# ZrHf2Si3N8 (P1): finding the biaxial strain in the (010) plane that gives a chosen band gap

I looked for the biaxial strain in the (010) plane at which the band gap of ZrHf2Si3N8 (P1) hits 2.48 eV (tolerance 0.01 eV), using PBEsol in VASP 6.6.1. Runs are only available at -2, -1, 0, +1 and +2 %.

At 0 % the result is 2.61 eV. Too high, but one run can't show which way to move. A second run at +1 %: 2.56 eV.

A linear estimate from the last two runs points to about +2.6 %, so I ran the nearest setting, +2 %: 2.47 eV. This is within the tolerance, and the search is done.